This search seeks the strain along [1-100] under uniaxial stress at which the uniaxial stress of Ta2Nb4C3 (P-3m1) equals -3.68 GPa within 0.40 GPa, computed with SevenNet-l3i5 in SevenNet. Calculations are available only at -1.5, -0.75, +0.75 and +1.5 %.

At +1.5 %, the result is 3.54 GPa. The current value is too high, and more stretching needs more tensile stress. The search therefore moves to -0.75 %, with -1.81 GPa.

From a straight line through the last two points, the target lies near -1.54 %. The run at -1.5 %, closest to it, yields -3.62 GPa. This is within tolerance of the target, and no further runs are needed.

Runs are summarized below in the sequence in which they were carried out.

| strain (%) | uniaxial stress (GPa) |
|---|---|
| 1.5 | 3.54 |
| -0.75 | -1.81 |
| -1.5 | -3.62 |